This search looks for a crystal with an effective electron mass of 1.89 mₑ, within 0.07 mₑ, among 10 crystals that contain magnesium. Each candidate is calculated separately with PBE as implemented in GPAW. The crystal structures had been relaxed beforehand with r2SCAN. For each candidate, the band gap from earlier calculations is given in the following table.

| candidate | structure | band gap (eV) |
|---|---|---|
| MgTi2ZnO6 | C2/c | 3.47 |
| MgGeO2 | R-3m | 0.94 |
| Mg3ZnBe2Cd2S8 | P2 | 2.64 |
| MgZn4CdO6 | P2/m | 0.71 |
| Mg3Zn3Se5S | Cm | 1.71 |
| MgCd2HgS4 | P3m1 | 0.80 |
| MgGeN2 | R-3m | 2.49 |
| MgZrAl2O6 | P4/mmm | 1.97 |
| Mg3TeSe2 | P6_3mc | 1.64 |
| SrMgC2O6 | Pmc2_1 | 4.27 |

The selection relies on a trend seen in earlier results for crystals that contain magnesium: a larger band gap mostly accompanies a larger effective electron mass.

MgGeO2 is calculated first. Its effective electron mass is 0.51 mₑ. With the value too low, the next choice is Mg3ZnBe2Cd2S8, whose band gap of 2.64 eV is larger. The calculation gives 0.24 mₑ. For Mg3ZnBe2Cd2S8, the result departs from the target instead of approaching it. This indicates that the band gap does not account for everything. The search continues nonetheless. As the result lies below the target, SrMgC2O6 is chosen next for its larger band gap of 4.27 eV. It yields 1.86 mₑ. The result agrees with the target of 1.89 mₑ within the tolerance, and this crystal is therefore the one that was sought.